For 13 films with (010) faces, an ionisation energy of 4.9 eV is sought, within 0.1 eV. One candidate at a time is calculated, using PBE0@PBE in GPAW. A separate method, PBEsol, was used earlier to relax the structures.

Values of band gap from earlier calculations are available for all candidates. They are shown here.

| candidate | crystal structure | film | band gap (eV) |
|---|---|---|---|
| SiGe(010) | Cm | 7.9 Å, H-capped | 2.490 |
| GaIn2As2P(010) | Cm | 8.3 Å | 2.457 |
| Ga5SbAs2P2(010) | Cm | 8.0 Å | 2.297 |
| Mg2SnO4(010) | Pbam | 4.9 Å | 5.357 |
| ZrHfO4(010) | Pc | 15.7 Å | 6.363 |
| CaH2(010) | Pnma | 3.5 Å | 5.318 |
| AlGa2N3(010) | Immm | 4.2 Å | 3.162 |
| Ga3InP4(010) | Cm | 3.9 Å | 3.218 |
| Al2GaIn3N6(010) | Cm | 10.0 Å | 2.475 |
| Zn4SeS3(010) | Cm | 9.6 Å | 4.331 |
| ZnCd3HgTe5(010) | Cm | 4.5 Å | 3.279 |
| Ca2ZrSnS6(010) | P2_1/c | 10.5 Å | 2.524 |
| Si2Ge3Sn(010) | Imm2 | 12.1 Å, H-capped | 1.875 |

Earlier results for films with (010) faces show that those with a larger band gap mostly have a higher ionisation energy. This is used to guide the choice.

The first candidate is Mg2SnO4(010). Its ionisation energy comes out as 8.0 eV. The result is too high. A smaller band gap is therefore sought. Si2Ge3Sn(010) is chosen (1.875 eV), and it gives 4.8 eV. With Si2Ge3Sn(010), the target is reached: 4.8 eV. The search is complete after two runs.